For ZnSe (wurtzite), the share of Se replaced by S is sought at which the band gap equals 2.768 eV within a tolerance of 0.050 eV. The calculations are done with HSE06@PBE in GPAW. The geometries used here come from a relaxation carried out beforehand with PBEsol. The settings for which runs can be made are limited to 0, 25, 50, 75 and 100 %. Values between or beyond these cannot be calculated.

Starting at 0 %, the calculation gives 2.399 eV.

The first run, at the extreme setting, gave a value that was too low, which leaves only one direction open. The run at 50 % comes next and yields 2.782 eV. This lies within the tolerance of the target value, and no further runs are needed.